Ga3AlAs4 (Pmm2): adjusting biaxial strain in the (100) plane to obtain a required in-plane stress

The in-plane stress of Ga3AlAs4 (Pmm2) is to be brought to 2.8 GPa, within 0.3 GPa, by adjusting the biaxial strain in the (100) plane. All runs use PBEsol in VASP 6.6.1. Results can be obtained at -2, -1, +1 and +2 %. Intermediate or additional settings are not available.

The run at −2 % returns −3.1 GPa. At this stage the result is too low. It is known that more stretching needs more tensile stress. The search therefore moves to −1 %, where the value is −1.5 GPa. A linear estimate from the last two results places the target near +1.7 %. At +2 %, the closest setting available, the value is 2.9 GPa. This lies within the tolerance, and the search ends here.